# Finding the biaxial strain in the (001) plane that gives ZrHfO4 (P-4m2) the minimum direct gap we want

At which biaxial strain in the (001) plane does ZrHfO4 (P-4m2) reach a minimum direct gap of 4.502 eV, within 0.020 eV? I worked this out with PW91 calculations in Quantum ESPRESSO. Relaxation of the structures was done earlier, with PBEsol. Runs are possible at -1.6, -0.8, 0, +0.8 and +1.6 % and at no setting in between.

The first run, at +1.6 %, gave 4.067 eV. Because the starting run was at the edge of the settings and fell short, the candidates narrowed to one side. Running +0.8 % gave 4.245 eV. A linear estimate from the last two runs gives about -0.36 %. Running at 0 %, the nearest setting available, gave 4.405 eV.

From a linear estimate through the last two runs, the target should be at about -0.48 %. At -0.8 %, the nearest available setting, the result was 4.457 eV. A straight line through the last two runs reaches the target at about -1.49 %. The nearest setting available is -1.6 %, which gave 4.509 eV. With that, the target of 4.502 eV is met within the tolerance, and the search is done.